We look for the biaxial strain in the (0001) plane at which Zr5AsPTe4 (R3m) has a density of 6.954 g/cm³ (to within 0.010 g/cm³), using PBE+D3(BJ) in VASP. Runs can be performed at -1, 0, +1 and +2 %, but not at any intermediate setting.

The first calculation, at 0 %, yields 7.038 g/cm³. So far the value is too high. We know that stretching a crystal usually lowers its density, so the search continues with +2 % and obtains 6.884 g/cm³.

Drawing a straight line through the latest two points puts the target near +1.1 %. At +1 %, the closest setting, the result is 6.959 g/cm³. This is within the tolerance, so the search ends here after three runs.